For ZnCdSn2O4 (Imm2), the mean nearest-neighbour distance is to be brought to 2.0719 Å, within 0.0008 Å, by varying the pressure. Calculations with r2SCAN+D3(BJ) in VASP supply the values. The accessible settings are limited to 0, 1.5, 3 and 6 GPa.

The first run, at 0 GPa, gives 2.0880 Å.

It is established that pressure usually brings the atoms closer together. With the value so far too high, the search continues at 1.5 GPa. The result is 2.0828 Å.

By a linear estimate from the two most recent runs, the target lies at about 4.6 GPa. At 6 GPa, the nearest available setting, the result is 2.0715 Å.

The search ends here, after three runs. The result is within the tolerance.